Calculations with MACE-MPA-0 in MACE are used to determine the share of S replaced by Se at which ZrTaSnS6 (single layer) has a formation energy of -0.957 eV/atom, to within 0.007 eV/atom. It should be kept in mind that the calculations were restricted to 0, 33.3, 66.7, 83.3 and 100 %.

Starting at 66.7 %, the result is -0.864 eV/atom. As the result is too high and the direction of change is not yet known, a second calculation at 33.3 % follows, giving -0.915 eV/atom. A straight line through the last two runs reaches the target at about 6 %. The nearest available setting is 0 %, which gives -0.956 eV/atom. The value falls within the tolerance, and the search stops here, having used three runs.